We have 11 crystals of three elements and want one with a quasiparticle mass enhancement of 1.086, give or take 0.020. The quasiparticle mass enhancement is calculated with PBEsol+DMFT, using w2dynamics 1.1.5 on the bands of Quantum ESPRESSO 7.5, for one crystal at a time. Keep in mind that the structures were not relaxed with the same method: the relaxation was done with r2SCAN. The calculations assume a paramagnet at 600 K. Earlier calculations provide the maximum lasting d-shell moment for all candidates, listed here.

```
candidate          max. lasting moment of a d shell (μB)
TaAlNi2 (Heusler)                                    0.1
Ir3RuO8 (Immm)                                       0.3
NbAl5Rh4 (P4/mmm)                                    0.1
HfNiGe (P6_3mc)                                      0.0
Ta2RuW (Heusler)                                     0.0
TaNbN2 (Pmm2)                                        0.1
ZrTi2O (Cmmm)                                        0.1
TaVSi (P4/nmm)                                       0.5
AlNiCu3 (Cm)                                         0.2
TiAlAg2 (P4/mmm)                                     0.6
Zr6NiGe2 (P-62m)                                     0.0
```

The search is guided by a trend seen in earlier results for crystals of three elements, where a larger maximum lasting d-shell moment mostly goes with a larger quasiparticle mass enhancement.

We start with Zr6NiGe2. Its quasiparticle mass enhancement is 1.017.

We fell short, so next comes NbAl5Rh4, whose maximum lasting d-shell moment of 0.1 μB is larger. Its result is 1.082.

This result agrees with 1.086 within the tolerance, and the search ends with this crystal after two runs.